The question is at which biaxial strain in the (001) plane the volume per atom of SrCaTiO4 (I4mm) reaches 13.180 Å³. A tolerance of 0.020 Å³ is allowed. Calculations with SevenNet-0 in SevenNet answer it. The available settings are -3, -2, -1 and 0 %. No others can be used.

The first run is at 0 %. It gives 13.345 Å³.
The value so far is too high. We know that stretching a crystal usually gives it more volume. The next setting is therefore −1 %. It gives 13.175 Å³.
The target of 13.180 Å³ is met within the tolerance. The search stops here.
Interpolated between runs, the exact target of 13.180 Å³ lies near −0.97 %.